The task is to find which of 9 crystals that contain zinc has an elastic constant C13 of 119.20 GPa, within 4.00 GPa. The elastic constant C13 is calculated for one candidate at a time with LDA in SIESTA. The formation energy of each candidate is known from earlier calculations and is listed below.

```
candidate	structure	formation energy (eV/atom)
Zn2TeSe	P3m1	-0.3588
ZnCdO2	P3m1	-1.4626
Zn3TeS2	P3m1	-0.6616
ZnSnO2	I4mm	-1.5441
ZnCdO2	P-4m2	-1.4484
ZnSnAs2	I-42d	-0.0940
Zn3CdCl8	R-3m	-1.3191
ZnSnO3	R32	-1.9419
Zn2SbBr	R3m	-0.1508
```

In earlier work on crystals that contain zinc, crystals with a higher formation energy have mostly shown a lower elastic constant C13. The next candidate is chosen with this in mind.

For Zn3CdCl8, the first candidate, the calculation gave 13.71 GPa.

The value lies below the target. The next calculation was for ZnSnO3, which has a lower formation energy (-1.9419 eV/atom), and the result was 126.35 GPa.

As the value is too high, the search moved to a higher formation energy, choosing ZnCdO2 (P3m1) (-1.4626 eV/atom). The calculation gave 116.48 GPa.

The result matches the target of 119.20 GPa, so this is the crystal that was looked for. The search took three runs.